## Candidates among crystals that contain tellurium for a specified volume per atom

Using r2SCAN in the unnamed code, I calculate the volume per atom of one candidate at a time, looking among 13 crystals that contain tellurium for a value of 24.7 Å³ within 0.4 Å³.

Below, I list the known mean atomic mass of every candidate.

```
candidate    structure  mean atomic mass (u)
CdTe            P3_221                   120
Ba3In2Te3O3       Imm2                    97
InTlTeS4           I-4                    82
Zn2Cd2TeS3        P3m1                    72
MgBe3Te4         P-43m                    70
Na2Ag2TeSe        P4mm                    78
Li2Al2Te3Se         C2                    66
Be2Cd2Te3Se         C2                    88
ZnTe2O5           Pbcn                    50
Zn2Cd2TeS3         R3m                    72
NaSbTe2           R-3m                   100
AlCd2AgTe4        Amm2                   109
Ba3SrTe4         Pm-3m                   126
```

I rely on a trend from earlier results for crystals that contain tellurium: those whose mean atomic mass is higher mostly have a volume per atom that is larger.

My first run is for ZnTe2O5. The volume per atom is 14.7 Å³.

The result is below the target. Next is Be2Cd2Te3Se, whose mean atomic mass is higher at 88 u. It gives 26.6 Å³.

A straight line through the last two results puts the target at a mean atomic mass of about 82 u. Of those left, InTlTeS4 comes nearest (82 u), and it gives 27.4 Å³.

InTlTeS4 moved the result further from the target, so the mean atomic mass alone is not a reliable guide. To bring the result down, Zn2Cd2TeS3 (P3m1) was tried, having a lower mean atomic mass of 72 u. It gives 24.5 Å³.

The result is close enough to 24.7 Å³. I take this crystal as the answer.